### Search among crystals with the fluorite structure for a target shear modulus

This search looked among 11 crystals with the fluorite structure for one with a shear modulus of 25.7 GPa, within 4.0 GPa. Candidates were calculated one after another using PBE in CP2K.

For each candidate, the mean nearest-neighbour distance from earlier calculations is given here.

```
candidate  mean nearest-neighbour distance (Å)
SrH2                                      2.55
CeO2                                      2.37
LuH2                                      2.17
ZrO2                                      2.22
HfO2                                      2.19
PtSn2                                     2.85
CaH2                                      2.33
ScH2                                      2.06
TiAl2                                     2.69
NiCu2                                     2.38
LaH2                                      2.45
```

Earlier results for crystals with the fluorite structure showed that those with a larger mean nearest-neighbour distance mostly had a lower shear modulus. This guided the choice of candidates.

1. The search started from CeO2, which gave 65.9 GPa.
2. The result was above the target, and the next candidate was chosen with a larger mean nearest-neighbour distance. This was SrH2 (2.55 Å), which gave 25.8 GPa.

The target of 25.7 GPa was met by SrH2, at 25.8 GPa, after two runs.